The density of states near the Fermi level of Si4Ge3Sn (P3m1) is to be brought to 0.319 states/eV per atom, within 0.006 states/eV per atom, by adjusting the share of Ge replaced by C. Each run is a GFN1-xTB calculation in tblite 0.8.0. Only the settings 0, 33.3, 83.3 and 100 % may be used for the runs.

At 33.3 %, the starting point, the result is 0.263 states/eV per atom.
The value falls short of the target. As one run does not reveal the direction, 100 % is tried next, giving 0.321 states/eV per atom.
The result meets the target within the tolerance, and the search stops here, after two runs.
An interpolation between the runs places the exact value of 0.319 states/eV per atom at about 97.7 %.